The question considered is which of 9 crystals with the rock-salt structure reaches a Young's modulus of 198 GPa, with a tolerance of 10 GPa. The Young's modulus is computed candidate by candidate, with GFN1-xTB in tblite 0.8.0. The table below lists, for each candidate, the volume per atom obtained in earlier calculations.

| candidate | volume per atom (Å³) |
|---|---|
| CuCl | 16.7 |
| AgCl | 21.7 |
| AgBr | 25.1 |
| VC | 8.8 |
| BeSe | 15.0 |
| TiC | 9.8 |
| SiGe | 18.4 |
| BAs | 11.5 |
| BN | 5.5 |

For crystals with the rock-salt structure, earlier results indicate that volume per atom and Young's modulus mostly move in opposite directions. Candidates with a larger volume per atom are therefore expected to have a lower Young's modulus. For BAs, the first crystal calculated, the Young's modulus is 211 GPa. The value is above the target. Next comes a crystal with a larger volume per atom: BeSe, at 15.0 Å³. Its result is 201 GPa. The result is close enough to 198 GPa, so this is the crystal that was looked for. The search took two runs.